TaPt4MoSi6 (Pm): reaching a target volume per atom by varying the strain along [001] under uniaxial stress

The task is to find the strain along [001] under uniaxial stress at which TaPt4MoSi6 (Pm) has a volume per atom of 15.15 Å³. A deviation of 0.01 Å³ is allowed. Each run uses PBE in VASP 6.6.1. The calculations can be done only at -1.6, -0.8, 0, +0.8 and +1.6 %.

At 0 %, the first run gives 15.22 Å³. The last result was too high. The next step follows from the fact that stretching a crystal usually gives it more volume. We therefore try -1.6 %. The run gives 15.12 Å³.

By a straight line through the last two points, the target lies at about -1.12 %. We run at -0.8 %, the nearest setting. This gives 15.17 Å³. The settings -1.6 % and -0.8 % sit next to each other, and 15.15 Å³ lies between their results. The tolerance is not met by either. The nearest result is 15.17 Å³, from -0.8 %. A straight line through both results crosses 15.15 Å³ at about -1.12 %.